### Screening crystals of space group Pmm2 for a target formation energy

Which of 11 crystals of space group Pmm2 has a formation energy of -2.49 eV/atom, within 0.10 eV/atom? We calculate the formation energy one candidate at a time with MACE-MPA-0 in MACE.

From earlier calculations, the candidates have the following mean nearest-neighbour distances:

```
candidate    mean nearest-neighbour distance (Å)
Zn4TeSeS2                                 2.4453
ZnIn2Pd                                   2.8281
Ta2WMoC4                                  2.2190
ZrTiPb2O6                                 2.0457
ZnCdSnO3                                  2.0518
Nb3Co3Ru5Mo                               2.6646
ZnCdSeS                                   2.4659
Co2AgSn                                   2.6340
HfTiSn2O6                                 2.0230
Nb3AlCN3                                  2.1451
Ti2Ta2Si3Ge                               2.5442
```

The choice is guided by earlier results for crystals of space group Pmm2: those with a larger mean nearest-neighbour distance mostly have a higher formation energy.

The first candidate, Co2AgSn, gives 0.24 eV/atom.

Since the value lies above the target, we turn to ZrTiPb2O6, whose mean nearest-neighbour distance is smaller at 2.0457 Å. It gives -2.52 eV/atom.

This is the crystal sought, found after two runs.